This example searches 11 crystals that contain tin for a minimum direct gap of 1.359 eV, within 0.100 eV. Using GPAW with HSE06@PBE, we calculate the candidates one by one. Before these calculations, the structures had been relaxed with another method, PBE. Each candidate's mean atomic mass is known in advance. The values are as follows.

```
candidate    structure  mean atomic mass (u)
KSn2BiO6          Amm2                  58.1
Sr2HfSnO6        Fm-3m                  56.8
SnO2            P6_222                  50.2
CsRbSn2Cl6      P4/mmm                  66.8
Si4Ge5Sn            Cm                  59.4
Li2SnPbI6         P4/m                 110.1
NaSnBr2Cl       P4/mmm                  67.4
MgSnO2            P3m1                  43.8
Si2GeSn3O12         P2                  37.6
Zr2SnPbO6       P4/mmm                  60.4
CdW2SnO8            P2                  60.6
```

For crystals that contain tin, a higher mean atomic mass has mostly gone together with a smaller minimum direct gap in earlier results. We use this to decide which candidate to try.

The first candidate is KSn2BiO6, with a minimum direct gap of 3.383 eV.

Too high. CsRbSn2Cl6, with a higher mean atomic mass of 66.8 u, comes next. It yields 1.497 eV.

A linear estimate from the two most recent results suggests a mean atomic mass of roughly 67.4 u. The closest candidate left is NaSnBr2Cl, at 67.4 u, which yields 0.925 eV.

After three runs, it is worth taking stock. The rule behind the search, together with the values computed so far, places the wanted mean atomic mass between 66.8 u and 67.4 u. None of the candidates left to try has a value in that interval, so the search stops at this point. Of the crystals computed, CsRbSn2Cl6 came closest, at 1.497 eV.